Which of the crystals of two elements has the wanted volume per atom

We look for a volume per atom of 9.43 Å³, within 0.90 Å³, among 16 crystals of two elements. The candidates are calculated one after the other with PBEsol+D3(BJ), run in VASP.

We start from what is known. The following table lists the mean atomic mass of each candidate.

| candidate | structure | mean atomic mass (u) |
|---|---|---|
| TiB2 | P6/mmm | 23.16 |
| AlSn | WC type | 72.85 |
| Li3Au | Fm-3m | 54.45 |
| LaIn | CsCl type | 126.86 |
| InSb3 | Cu3Au type | 120.03 |
| MoSi2 | I4/mmm | 50.71 |
| MgB2 | P6/mmm | 15.31 |
| PbSe | CsCl type | 143.09 |
| InP | rock salt | 72.90 |
| TiSe | P4/nmm | 63.42 |
| LaSb | rock salt | 130.34 |
| TiC | WC type | 29.94 |
| Sr2Rh | antifluorite | 92.72 |
| PtS2 | CdI2 type | 86.40 |
| LaHg | CsCl type | 169.75 |
| Rb3Tl | Fm-3m | 115.20 |

In earlier results for crystals of two elements, crystals with a higher mean atomic mass mostly show a larger volume per atom. The choice of candidate follows this trend.

We start the search with LaIn and obtain 28.15 Å³.

The value is above the target. We therefore choose MoSi2, which has a lower mean atomic mass of 50.71 u, and obtain 12.90 Å³.

A straight line through the last two results puts the target at a mean atomic mass of about 33.38 u. Of the crystals left, TiC comes nearest, with 29.94 u. It gives 10.23 Å³.

This is within the tolerance of the target, so this crystal is the one we were looking for.